**Tuning the volume per atom of HfTiNb2N4 (Pmm2) by biaxial strain in the (001) plane**

This entry determines, by PBEsol calculations in VASP 6.6.1, the biaxial strain in the (001) plane at which HfTiNb2N4 (Pmm2) attains a volume per atom of 10.26 Å³ within 0.02 Å³. I can only run calculations at the following settings: -1.5, -0.75, 0, +0.75 and +1.5 %.

Beginning with 0 %, I get 10.45 Å³.

With the value too high at this point, I use the fact that stretching a crystal usually gives it more volume. Accordingly I run -0.75 % next, which gives 10.35 Å³.

From the last two runs, a straight line points to about -1.43 %. At -1.5 %, the nearest available setting, the result is 10.26 Å³.

This result lies close enough to 10.26 Å³, and the search ends after three runs.